The task is to find the strain along [0001] under uniaxial stress at which the volume per atom of BeO (wurtzite) reaches 6.863 Å³, within 0.007 Å³. We answer this with PBEsol calculations in Quantum ESPRESSO 7.5. The available settings are -1.6, -0.8, 0, +0.8 and +1.6 %. Nothing in between can be computed.

The first setting is 0 %, which gives 6.880 Å³. A value that is too high has to be corrected, and because stretching a crystal usually gives it more volume, the correction means going to -1.6 %. That run gives 6.808 Å³.

Since the target falls between the runs at -1.6 % and 0 %, the next run is at -0.8 %, between the two. The result is 6.843 Å³. Here the search runs out of settings. 6.863 Å³ lies between what -0.8 % and 0 % give, but both results are outside the tolerance. The nearer one comes from 0 %, with 6.880 Å³. A straight line between the two results suggests about -0.37 % as the setting that would reach the target.